Using GPAW with PBE, we vary the biaxial strain in the (100) plane for LiAgBrCl (P4/mmm) until its strain normal to the plane comes to 3.091 %, within 0.300 %. Only the settings -2.4, -1.2, +1.2 and +2.4 % can be computed, and the search is restricted to them.

The search begins at -1.2 %, which gives 1.386 %. So far the result is too low. It is known that a crystal that is stretched in a plane usually gets thinner across it. This points to -2.4 % as the next setting, which yields 2.889 %. With this, the target is met and the search is complete.